This entry records the search for a crystal, among 9 crystals of space group P3m1, with a density of 5.82 g/cm³, within 0.20 g/cm³. The density is calculated with r2SCAN in VASP, one candidate at a time. Each candidate is listed below with its previously known mean atomic mass.

\begin{tabular}{lr}
\hline
candidate & mean atomic mass (u) \\
\hline
Sc3Ga5N8 & 37 \\
Zn3Pb3Te5Se & 128 \\
Ga3P2N & 48 \\
ZrHf2TiC2N2 & 69 \\
BaSr2Ti2SnO9 & 45 \\
Sc2GaB3Sb6 & 77 \\
MgCd2Hg3Se6 & 110 \\
HfNbMo2C2 & 81 \\
Ni2Ir5Si2Ge2 & 116 \\
\hline
\end{tabular}

In earlier results for crystals of space group P3m1, those with a higher mean atomic mass have, for the most part, a higher density. The selection of candidates takes this into account.

1. ZrHf2TiC2N2 is taken as the starting candidate, and its density is found to be 9.77 g/cm³.
2. That is too high, so the next candidate has a lower mean atomic mass: Sc3Ga5N8, at 37 u. It gives 4.91 g/cm³.
3. Linear estimation from the two latest results points to a mean atomic mass near 43 u. The remaining candidate closest to this is BaSr2Ti2SnO9 (45 u), for which the result is 5.84 g/cm³.

The result is within the tolerance, and the search ends with this crystal.